A crystal with a Debye temperature of 430.76 K, within 20.00 K, is sought among 11 crystals that contain zirconium. One candidate at a time is calculated with PBEsol in VASP 6.6.1. The volume per atom of each candidate is known from earlier calculations. The values are listed below.

| candidate | structure | volume per atom (Å³) |
|---|---|---|
| ZrSi5N8 | F-43m | 9.2 |
| ZrAg | P4/mmm | 18.9 |
| ZrNiSi4 | R-3m | 15.4 |
| ZrPtRuSi2 | I-4m2 | 15.4 |
| ZrTiSi2 | Pmmm | 15.8 |
| Zr2HfNbN4 | P-6m2 | 11.3 |
| Zr3TiC4 | Pm-3m | 12.1 |
| ZrHf3O8 | P2/m | 12.4 |
| Zr2TaC2N | P-3m1 | 11.8 |
| Sc3ZrN4 | Pm-3m | 11.3 |
| Ba2ZrTiO6 | P4/mmm | 13.7 |

Among crystals that contain zirconium, a larger volume per atom mostly goes with a lower Debye temperature. This is known from earlier results. We use it to choose the next candidate.

1. The first candidate is Sc3ZrN4, with a Debye temperature of 855.91 K.
2. Too high a result calls for a larger volume per atom. The candidate ZrAg, at 18.9 Å³, gives 257.13 K.
3. The last two results, joined by a straight line, point to a volume per atom of about 16.7 Å³. ZrTiSi2 is nearest among those left (15.8 Å³) and gives 418.54 K.

This value is within the tolerance. The search ends with this crystal, after three runs.